## Finding a crystal with a given effective electron mass among crystals that contain rubidium

Goal: one of 12 crystals that contain rubidium with an effective electron mass of 0.45 mₑ, within 0.02 mₑ. Candidates are calculated singly with PBE+D3(BJ) in VASP.

Earlier calculations provide the band gap for all candidates, as follows.

| candidate | band gap (eV) |
|---|---|
| RbSnBr3 (cubic perovskite) | 0.3 |
| Rb2CdICl3 (Immm) | 2.4 |
| Rb4SrSe2F2 (P4/mmm) | 1.1 |
| Rb2CdI3Cl (Immm) | 1.9 |
| Rb3HI2 (P4/mmm) | 3.2 |
| RbNaI2O8 (R3m) | 2.4 |
| Rb2CaH2Cl2 (P4/mmm) | 3.7 |
| RbLiBr2O8 (R3m) | 2.5 |
| RbAlPBr (Cc) | 2.1 |
| Rb2S (antifluorite) | 2.1 |
| Rb2Na2Br2O (I4/mmm) | 1.0 |
| Rb2CdCl4 (I4/mmm) | 3.2 |

For crystals that contain rubidium, earlier results link a larger band gap to a larger effective electron mass in most cases. I pick candidates with this in mind.

My first run is for Rb2Na2Br2O, and the result is 0.38 mₑ. Below the target. A crystal with a larger band gap comes next, Rb4SrSe2F2 with 1.1 eV, giving 0.40 mₑ. Since this falls short, the next candidate should have a larger band gap. I choose Rb2CdI3Cl, at 1.9 eV, and get 0.43 mₑ. The result lies within the tolerance, so this crystal is the one sought.